# A target maximum zone-centre phonon frequency without LO shift among crystals of space group Pm

The task is to find, among 12 crystals of space group Pm, one with a maximum zone-centre phonon frequency without LO shift of 688.4 cm⁻¹, give or take 20.0 cm⁻¹. Each candidate is calculated in turn with PET-OMAD-S+D3(BJ) in UPET.

For each candidate, the bulk modulus comes from earlier calculations. They are listed below.

<table>
<tr><th>candidate</th><th>bulk modulus (GPa)</th></tr>
<tr><td>AlGa2BiN4</td><td>152.72</td></tr>
<tr><td>SiGePbN4</td><td>145.75</td></tr>
<tr><td>MgZn2CdS4</td><td>69.87</td></tr>
<tr><td>Si7SnC8</td><td>208.43</td></tr>
<tr><td>W2Mo2TeSe7</td><td>72.18</td></tr>
<tr><td>Si5PbN8</td><td>161.17</td></tr>
<tr><td>ZrSi7C8</td><td>203.13</td></tr>
<tr><td>HfSi2GeO8</td><td>260.93</td></tr>
<tr><td>Si7GeC8</td><td>215.62</td></tr>
<tr><td>MgZn2CdTe4</td><td>46.82</td></tr>
<tr><td>HfSi7C8</td><td>204.97</td></tr>
<tr><td>W2Mo2SeS7</td><td>79.25</td></tr>
</table>

In earlier results for crystals of space group Pm, those with a higher bulk modulus mostly had a higher maximum zone-centre phonon frequency without LO shift. This rule shapes which candidate comes next. We start with MgZn2CdTe4. The calculation gives 282.2 cm⁻¹. The result is too low. The next pick is AlGa2BiN4, with a higher bulk modulus of 152.72 GPa. It returns 697.2 cm⁻¹. The result falls within the tolerance. This is the crystal the search set out to find.